At which pressure does the elastic constant C12 of ZnCu (CsCl type) reach 132.5 GPa, within 3.0 GPa? We answer this with calculations using PET-OMAD-S in UPET. Runs can be done at 0, 2.5, 5 and 10 GPa, and at no other setting.

The first run, at 0 GPa, gives 120.9 GPa. The result of the first run, made at the edge of the range of settings, was below the target. This leaves settings on one side only. Of these, 5 GPa is run next, with the result 146.2 GPa. The linear estimate from the last two runs is about 2.3 GPa. At 2.5 GPa, the nearest available setting, the result is 133.4 GPa. No further runs are needed, because this value is within the tolerance. In total, the search took three runs.

All runs from this section are collected in the following table, in the order they were carried out.

\begin{tabular}{lr}
\hline
pressure (GPa) & C12 (GPa) \\
\hline
0 & 120.9 \\
5 & 146.2 \\
2.5 & 133.4 \\
\hline
\end{tabular}